Which of 15 crystals that contain magnesium has an effective electron mass of 0.56 mₑ, within 0.07 mₑ? The effective electron mass is calculated for one candidate at a time, with mBJ in VASP 6.6.1. Relaxation of the structures was done earlier, with PBEsol. Earlier calculations report the band gap for all candidates. The values are collected in the following table.

| candidate | structure | band gap (eV) |
|---|---|---|
| Mg3ZnGe2O8 | P-3m1 | 4.9 |
| Mg3Zn3W2N8 | Pm | 3.8 |
| MgCdSe2 | P3m1 | 2.7 |
| CsKMg2F6 | Fm-3m | 10.1 |
| Mg2ScGa3O8 | R-3m | 5.5 |
| MgCo2O3 | P3m1 | 1.9 |
| MgZn3Se4 | Pm | 3.0 |
| MgWO4 | P2/c | 4.4 |
| Mg4Te2SeS | P3m1 | 2.9 |
| CaMgSnO4 | I4mm | 4.1 |
| Mg2Zn3SeS4 | R3m | 3.3 |
| Mg8TeSe4S3 | R-3m | 2.3 |
| MgCdO2 | P-4m2 | 2.8 |
| Mg3ZnCd4Te8 | I-4m2 | 2.3 |
| Mg3Zn4CdO8 | R-3m | 2.8 |

Among crystals that contain magnesium, a larger band gap mostly goes with a larger effective electron mass. This follows from earlier results and guides the search.

Mg3ZnCd4Te8 is the first candidate. It gives 0.19 mₑ. Since the value is too low, we move to a larger band gap. The candidate is Mg2Zn3SeS4 (3.3 eV), which gives 0.28 mₑ. A straight line through the last two points suggests a band gap of about 6.4 eV. The candidate left that comes nearest is Mg2ScGa3O8, with 5.5 eV. It gives 0.44 mₑ. This is under the target. Next is CsKMg2F6, with a larger band gap of 10.1 eV. The result is 0.55 mₑ. The value fits the target within the tolerance. The search ends after four runs.